# On the minimum direct gap of crystals of space group P3m1 and the choice of a crystal with a set value

To find which of 9 crystals of space group P3m1 reaches a minimum direct gap of 3.42 eV to within 0.10 eV, candidates were calculated in turn using HSE06+D3(BJ)-ATM as implemented in the unnamed plane-wave code. The crystal structures used in these calculations had previously been relaxed with PBEsol.

For all candidates, the mean atomic mass is known beforehand, as shown below.

| candidate | mean atomic mass (u) |
|---|---|
| Cd5HgTe6 | 127.35 |
| TaInN2 | 80.95 |
| AlB5N6 | 13.76 |
| ScAl2Ga3N6 | 32.68 |
| Cd6TeSeS4 | 84.11 |
| Cd5HgS6 | 79.58 |
| Cd5HgSe6 | 103.04 |
| AlIn5N6 | 57.09 |
| Al2Ga3InN6 | 38.50 |

In earlier results for crystals of space group P3m1, the minimum direct gap mostly falls as the mean atomic mass rises, and this relation guided which candidate came next.

The first candidate is Cd5HgS6, whose minimum direct gap comes out as 1.70 eV.

The value being too low, the search turns to Al2Ga3InN6, which has a lower mean atomic mass (38.50 u). Its calculated value is 2.30 eV.

The result lies below the target, and the search moves to a lower mean atomic mass. For AlB5N6 (13.76 u) the calculation yields 6.03 eV.

From the last two results, a linear estimate points to a mean atomic mass of about 31.07 u. Among the crystals not yet calculated, ScAl2Ga3N6 lies nearest, at 32.68 u, and gives 3.87 eV.

The search ended without a match. Taken together, the results and the rule that guided the search place the sought crystal at a mean atomic mass between 32.68 u and 38.50 u, yet none of the remaining candidates falls within that interval. The closest value obtained was that of ScAl2Ga3N6, at 3.87 eV.